The question is which biaxial strain in the (0001) plane brings the density of Si3C (R3m) to 2.770 g/cm³, within 0.009 g/cm³. Calculations with PBE in VASP answer it. Runs are possible only at -2.4, -1.2, 0, +1.2 and +2.4 %.

At 0 %, the first result is 2.702 g/cm³. So far the result is too low. Since stretching a crystal usually lowers its density, the next setting is −1.2 %. It gave 2.743 g/cm³. Fitting a straight line to the last two points puts the target at about −2.0 %. The run at −2.4 %, the nearest option, gives 2.786 g/cm³. Settings −2.4 % and −1.2 % are neighbours. Their results enclose 2.770 g/cm³. Neither is within the tolerance. The nearest result belongs to −2.4 %: 2.786 g/cm³. A linear estimate gives about −2.0 %.